**Adjustment of the lattice parameter c of Pd8SiPb3 (P-6m2) by pressure**

At which pressure does the lattice parameter c of Pd8SiPb3 (P-6m2) come to 11.1921 Å, to within 0.0200 Å? Calculations with PBEsol in VASP 6.6.1 are used to answer this. Calculations are available only at the following settings: 0, 4, 8 and 12 GPa.

The initial setting is 0 GPa, and the corresponding result is 11.5068 Å.

So far the result is too high. It is known that pressure usually shortens the lattice parameters. The search therefore moves to 8 GPa, which yields 11.1999 Å. This lies within the tolerance around the target of 11.1921 Å, and the search ends after two runs.